I want the biaxial strain in the (11-20) plane at which GaAl3As4 (P-3m1) has a volume per atom of 18.21 Å³, to within 0.04 Å³. The runs are PET-MAD-S 1.6 calculations in UPET 0.3.1. I can only run the calculations at -3.6, -2.4, -1.2 and 0 %.

At 0 % the first run gives 18.51 Å³. The value so far is too high. Since stretching a crystal usually gives it more volume, I moved to −2.4 %, which gives 18.13 Å³. With the target between the values at −2.4 % and 0 %, I pick −1.2 % between them. It gives 18.32 Å³. Neither −2.4 % nor −1.2 % gets within the tolerance of the target, although 18.21 Å³ lies between their results and no setting lies between them. I record −2.4 % as closest, at 18.13 Å³. By linear interpolation, 18.21 Å³ would be reached at about −1.9 %.